### Selecting among silicon-doped crystals that contain carbon by substitution energy

Calculations with PET-OMAD-S in UPET are run on one candidate at a time to find which of 12 silicon-doped crystals that contain carbon has a substitution energy of 1.6 eV, within 0.2 eV. The table below shows the change in volume per atom of every candidate, as known from earlier calculations.

| candidate | crystal structure | defect | change in volume (%) |
|---|---|---|---|
| Ti4AlGeC2 | P-6m2 | Si-doped, cell of 32 atoms | -0.418 |
| Zr2NbMoC4 | C2/m | Si-doped, cell of 32 atoms | 3.390 |
| Zr8C3N5 | Cm | Si-doped, cell of 48 atoms | 2.094 |
| Ag2CO3 | P2_1/m | Si-doped, cell of 36 atoms | 1.330 |
| Ti2GaC | P6_3/mmc | Si-doped, cell of 32 atoms | -0.768 |
| Ti4AlAsC2 | P-6m2 | Si-doped, cell of 32 atoms | -1.121 |
| ZrTiCN | R3m | Si-doped, cell of 28 atoms | 3.945 |
| Hf2Ti2CN3 | P4/mmm | Si-doped, cell of 32 atoms | 3.499 |
| Cr2AlC | P6_3/mmc | Si-doped, cell of 32 atoms | -0.706 |
| Ti4AlInC2 | P-6m2 | Si-doped, cell of 32 atoms | -1.018 |
| ZrHfAl4C5 | R3m | Si-doped, cell of 33 atoms | 2.952 |
| Ge3C5 | P-43m | Si-doped, cell of 64 atoms | -0.415 |

In earlier results for silicon-doped crystals that contain carbon, a higher substitution energy mostly appears together with a larger change in volume per atom, and the search used this relation to decide which candidates to calculate.

For Si-doped Ti4AlInC2, the first crystal tried, the result is -0.5 eV. The value falls short, so Si-doped Ag2CO3 is calculated next, as its change in volume per atom of 1.330 % is larger. This gives -3.0 eV. Contrary to the rule of thumb, Si-doped Ag2CO3 took the value further from the target. The change in volume per atom evidently does not decide the outcome by itself, and the search goes on. To bring the value up, the search turns to Si-doped Hf2Ti2CN3, which has a larger change in volume per atom of 3.499 %. Its result is 3.2 eV. Drawing a straight line through the two most recent results places the target near a change in volume per atom of 2.939 %. The nearest remaining candidate is Si-doped ZrHfAl4C5 (2.952 %), which yields 1.5 eV. That result matches the target of 1.6 eV, so this crystal is the one that was sought.